## Finding the biaxial strain in the (001) plane that gives Nb3Si (Pm-3n) a chosen volume per atom

Using PBEsol in VASP, we look for the biaxial strain in the (001) plane at which the volume per atom of Nb3Si (Pm-3n) equals 16.073 Å³ to within 0.030 Å³. The choice is limited to -2.25, -1.5, -0.75 and 0 %. Runs at other settings are not possible.

The first run, at -0.75 %, gives 16.017 Å³.

The result so far is too low, and stretching a crystal usually gives it more volume. On that basis the search continues with 0 %, which returns 16.166 Å³.

Settings -0.75 % and 0 % bracket the target of 16.073 Å³, but neither result lies within the tolerance, and there is no available setting between them. The best we can report is -0.75 %, which gave 16.017 Å³. Linear interpolation between the two places the target at about -0.47 %.